We searched among 14 films with (10-10) faces for one with an electron affinity of 3.73 eV, within 0.10 eV, calculating the electron affinity with r2SCAN in VASP for one candidate at a time. The crystal structures used in these calculations had been relaxed beforehand with PBE. Values of the band gap for all candidates are available from earlier calculations and are listed below.

| candidate | crystal structure | film | band gap (eV) |
|---|---|---|---|
| ZnSe(10-10) | – | 10 Å, Se at the surface | 2.14 |
| Rb2SnF6(10-10) | P-3m1 | 10.7 Å | 6.22 |
| Si5PbC6(10-10) | P31m | 14.4 Å | 1.81 |
| MgS(10-10) | P6_3mc | 10.5 Å | 0.76 |
| K2Si2Pb2O7(10-10) | P-3 | 14.9 Å | 3.49 |
| InN(10-10) | wurtzite | 12.4 Å | 0.35 |
| CdS(10-10) | wurtzite | 10.9 Å | 1.82 |
| Zn4SeS3(10-10) | – | 13 Å, Se at the surface | 2.19 |
| K2PtF6(10-10) | P-3m1 | 5.1 Å | 2.86 |
| AlP(10-10) | wurtzite | 6.7 Å | 2.16 |
| AlIn2P3(10-10) | P-3m1 | 6.6 Å | 0.31 |
| Sc2InN3(10-10) | P-3m1 | 11.3 Å | 0.45 |
| C(10-10) | P6_3/mmc | 8.7 Å, H-capped | 2.65 |
| ScAlN2(10-10) | R-3m | 5.3 Å | 0.98 |

Earlier results for films with (10-10) faces link a larger band gap to a smaller electron affinity in most cases, and this tendency served as a guide in choosing among them. We began with Rb2SnF6(10-10), for which the calculation yields 1.69 eV. As the value lies below the target, the search continued with K2Si2Pb2O7(10-10), which has a smaller band gap of 3.49 eV and gives 1.43 eV. Contrary to the rule of thumb, the result for K2Si2Pb2O7(10-10) moved away from the target, indicating that the band gap is not the sole factor, and the search continued with the remaining candidates. As the value lies below the target, the search continued with MgS(10-10), which has a smaller band gap of 0.76 eV and gives 3.72 eV. The crystal thus meets the target of 3.73 eV within the tolerance and is the one the search was aimed at.